The in-plane stress of ScIn3 (Cu3Au type) depends on the biaxial strain in the (001) plane. Which biaxial strain in the (001) plane gives 0.716 GPa, within 0.200 GPa? PET-MAD-S 1.6 calculations in UPET are used to find out. Runs are available only at -2, -1, +1 and +2 %.

The first run is at -2 %. It gives -1.886 GPa. So far the value is too low. The search moves to -1 % because more stretching needs more tensile stress. Result: -0.884 GPa.

A straight line through the last two runs reaches the target at about +0.6 %. The nearest setting available is +1 %. It gives 0.799 GPa. That is close enough to 0.716 GPa. Search done after three runs.